Calculations at the PET-OMat-S level in UPET 0.3.1 were used to locate the biaxial strain in the (0001) plane at which NbCr2MoN4 (P3m1) attains a volume per atom of 9.58 Å³, to within 0.02 Å³. Runs can be carried out only at 0, +0.5, +1 and +1.5 %, with no intermediate settings.

A first calculation at 0 % gives a value of 9.45 Å³. With the current value too low, the choice of the next setting follows from the fact that stretching a crystal usually gives it more volume. Accordingly, +1 % is calculated next and yields 9.61 Å³. The target thus lies between the results at 0 % and +1 %, so the next run was made at +0.5 %, between the two, giving 9.53 Å³. Although the target of 9.58 Å³ falls between the results for +0.5 % and +1 %, which are neighbours among the available settings, neither lies within the tolerance. We therefore report +1 % as the closest setting, with 9.61 Å³. A straight line through the two results crosses the target at about +0.81 %.